Choosing the pressure at which Ga2BP3 (Imm2) attains a required density

At which pressure does the density of Ga2BP3 (Imm2) reach 4.347 g/cm³, to within 0.030 g/cm³? Calculations with PBEsol in VASP are used to find out. A run may be requested at 0, 5, 10 and 20 GPa, but not at any other setting.

We begin at 20 GPa, which gives 4.605 g/cm³. As things stand the result is too high. We know that pressure raises the density, and this points towards 10 GPa. That setting gives 4.329 g/cm³. Since this is close enough to 4.347 g/cm³, the search ends at this point.